Among 13 crystals of space group C2, I looked for one with a band gap of 2.93 eV, within 0.10 eV, calculating one at a time with PBE+D3 in GPAW. For the geometries, I used structures relaxed with PBE. The table gives the mean atomic mass, known beforehand, for each candidate.

| candidate | mean atomic mass (u) |
|---|---|
| Si4GeSnO12 | 27.54 |
| In2Cu2TeSe2S | 84.29 |
| ZnHg2S3 | 93.79 |
| Al7Sb4P3 | 54.92 |
| Si2SnO6 | 30.10 |
| In2Cu2Se3S | 78.21 |
| Si2GeO6 | 24.98 |
| ZnHg2Se3 | 117.25 |
| ZnHg2Te3 | 141.56 |
| SnSiO4 | 35.13 |
| Al3Ga2InSb6 | 88.81 |
| AlGa3In2As6 | 76.28 |
| GaInAsP | 72.61 |

For crystals of space group C2, previous results suggest that the mean atomic mass and the band gap mostly move in opposite directions. Candidates with a higher mean atomic mass should therefore have a smaller band gap, and I chose on that basis.

Starting with In2Cu2TeSe2S, I got a band gap of 0.00 eV. The value was below the target. Going to a lower mean atomic mass meant Si2GeO6, at 24.98 u, which gave 4.59 eV. Drawing a straight line through the last two points suggests a mean atomic mass of roughly 46.43 u. The closest remaining candidate is Al7Sb4P3, at 54.92 u, which gave 1.20 eV. A straight line through the last two results puts the target at a mean atomic mass of about 39.64 u. Of the candidates left, SnSiO4 comes nearest (35.13 u), and it gave 2.94 eV. This one fits, and the search ended after four runs.